This search looks for the share of Ga replaced by In that gives AgGaS2 (I-42d) a gap between filled and empty levels of 1.57 eV, allowing 0.01 eV. All runs are done in the unnamed code with r2SCAN. Only the settings 0, 6.25, 10 and 25 % are accessible to the calculations.

Starting point: 10 %, with a result of 1.48 eV.

This is below the target. One run does not show which direction raises the value, so a second run is made at 0 %. It gives 1.57 eV.

Result 1.57 eV at 0 % satisfies the target. The search ends after two runs.